At what pressure does the lattice parameter b of SrRuO3 (Cmcm) reach 9.83 Å, to within 0.03 Å? We answer this with calculations using PBEsol in VASP 6.6.1. Only the settings 0, 5, 10 and 20 GPa are open to calculation, and no values in between can be tried.

Our first calculation is made at 0 GPa. It gives 10.00 Å. So far the value is too high. Physics gives a clear hint here: pressure usually shortens the lattice parameters. Following that hint, we move to 10 GPa and obtain 9.71 Å.

Drawing a straight line through the last two results, we expect the target at roughly 5.9 GPa. We run at 5 GPa, the closest available setting, and obtain 9.84 Å. This result lies within the tolerance, which completes the search.